# Finding a suitable maximum zone-centre phonon frequency without LO shift among crystals of the CsCl type

Which of 12 crystals of the CsCl type has a maximum zone-centre phonon frequency without LO shift of 266 cm⁻¹, within 4 cm⁻¹? To answer this, we calculate the maximum zone-centre phonon frequency without LO shift with PET-OMat-S in UPET, one candidate at a time.

Each candidate's volume per atom has been calculated before, and the values are summarised below.

| candidate | volume per atom (Å³) |
|---|---|
| ZrIn | 22.47 |
| ZrOs | 17.71 |
| CdCu | 16.29 |
| NiCu | 11.24 |
| WMo | 15.98 |
| OsSi | 12.96 |
| AgMo | 16.64 |
| TiFe | 12.88 |
| MnRh | 13.90 |
| AlCo | 11.59 |
| CoMo | 13.46 |
| MgAg | 18.53 |

Among crystals of the CsCl type, earlier results show a general pattern: where the volume per atom is larger, the maximum zone-centre phonon frequency without LO shift is mostly lower. This helps guide the search.

1. We begin with AgMo. Its maximum zone-centre phonon frequency without LO shift comes out as 166 cm⁻¹.
2. As the value falls short of the target, a crystal with a smaller volume per atom is chosen next. This is NiCu, at 11.24 Å³, and the result is 265 cm⁻¹.

Since the result lies within the tolerance of the target, this is the crystal we were searching for.